Using r2SCAN in GPAW 26.7.0, we calculate the elastic constant C44 of 13 crystals of the CsCl type one by one until we find a value within 5 GPa of 126 GPa.

Earlier calculations give the following values of volume per atom for the candidates:

```
candidate  volume per atom (Å³)
LaMg                      31.65
AlIr                      13.48
HfRu                      16.93
LiHg                      18.21
InPd                      17.46
GaCo                      11.60
SrHg                      31.52
ScAg                      19.95
AlNi                      11.77
LiZn                      14.25
MgAg                      18.09
NaCd                      25.51
GaNi                      11.94
```

Earlier results for crystals of the CsCl type show that those with a larger volume per atom mostly have a lower elastic constant C44. We use this to guide the choice of the next candidate.

First up is LiHg, with a calculated elastic constant C44 of 29 GPa. Too low. We move to a crystal with a smaller volume per atom, namely GaCo (11.60 Å³), which gives 124 GPa. That meets the requirement, and this crystal is the one the search was after. The search took two runs.